The question is which of 10 films that contain aluminium has a band gap of 0.71 eV, within 0.07 eV. The band gap is calculated for one candidate at a time with PBEsol in VASP 6.6.1. The table below lists the mean nearest-neighbour distance of each candidate, as obtained in earlier calculations.

```
candidate           crystal structure                    film  mean nearest-neighbour distance (Å)
Al5CoNi2Rh2(100)                 C2/m                  11.7 Å                                2.425
AlIn(001)                           –  9 Å, Al at the surface                                2.967
Al3Cu4(100)                      C2/m                  12.7 Å                                2.502
Al2GaInSb4(11-20)                 R3m                  11.0 Å                                2.672
Al2Ga2P3Cl3(100)                    –  10 Å, P at the surface                                2.345
BeAlB(110)                          –  9 Å, Al at the surface                                2.104
Al4GaSb4P(11-20)                  R3m                   8.5 Å                                2.562
ScAl2GaO6(10-10)                P-3m1                   5.4 Å                                1.854
AlP(11-20)                   wurtzite                   9.7 Å                                2.336
Al3Ga2As3P2(11-20)                R3m                   4.0 Å                                2.348
```

Among films that contain aluminium, earlier results indicate that a larger mean nearest-neighbour distance mostly goes with a smaller band gap. The search uses this as a guide.

For ScAl2GaO6(10-10), the first candidate, the result is 2.23 eV. This is above the target, so a crystal with a larger mean nearest-neighbour distance is taken next. The choice is Al3Ga2As3P2(11-20), whose mean nearest-neighbour distance is 2.348 Å, and it gives 1.80 eV. The result lies above the target. Moving to a larger mean nearest-neighbour distance, the next candidate is Al2GaInSb4(11-20) (2.672 Å), which gives 0.49 eV. The straight line defined by the two most recent results reaches the target at a mean nearest-neighbour distance near 2.618 Å. Accordingly, Al4GaSb4P(11-20) is calculated next, its mean nearest-neighbour distance of 2.562 Å being the closest among those left. The result is 0.69 eV. The crystal thus meets the target of 0.71 eV, and the search concludes.